### Screening crystals that contain carbon for a given formation energy

Using GPAW with SCAN, the formation energy is calculated for candidates from 10 crystals that contain carbon, one at a time, until one reaches -0.89 eV/atom within 0.02 eV/atom.

The search is guided by the mean atomic mass, which is already known for all candidates:

| candidate | structure | mean atomic mass (u) |
|---|---|---|
| SiC | P6_3mc | 20 |
| SiC | rock salt | 20 |
| TaC | rock salt | 96 |
| NbC | rock salt | 52 |
| HfC | zinc blende | 95 |
| HfSiC2 | R3m | 58 |
| SiC | wurtzite | 20 |
| Sc3TlC | Pm-3m | 70 |
| HfSiC2 | P-4m2 | 58 |
| ZrC | zinc blende | 52 |

For crystals that contain carbon, previous results indicate that the formation energy is mostly lower where the mean atomic mass is higher, and the search makes use of this.

Starting with NbC gives a formation energy of -0.65 eV/atom. Since the result is above the target, Sc3TlC is chosen next for its higher mean atomic mass of 70 u. Its result is -0.88 eV/atom. With this the search is complete after two runs: this is the crystal required.